**Ge5PbC2 (P3m1): setting the density by varying the pressure**

At which pressure does the density of Ge5PbC2 (P3m1) come to 7.1 g/cm³, within 0.1 g/cm³? This was determined from SevenNet-0 calculations in SevenNet. Apart from 0, 4, 8 and 16 GPa, no settings are accessible to the runs.

A first calculation was made at 0 GPa, giving 6.8 g/cm³. The value so far is too low. Since pressure raises the density, the next run uses 4 GPa, which gives 7.2 g/cm³. The target of 7.1 g/cm³ is thus met within tolerance, and the search stops here.